Finding the biaxial strain in the (010) plane that gives ZrHfO4 (C2/m) a target volume per atom

You vary the biaxial strain in the (010) plane for ZrHfO4 (C2/m) until its volume per atom comes to 11.218 Å³ within 0.010 Å³. The calculations run in MACE 0.3.16 with MACE-MPA-0. You can run the calculation only at -1, -0.5, 0, +0.5 and +1 %.

At 0 %, the first calculation yields 11.161 Å³.

So far the result is too low. We know that stretching a crystal usually gives it more volume. This tells us which side to search, and the next run uses +0.5 %, which gives 11.218 Å³. The value is within the tolerance, and the search ends after two runs.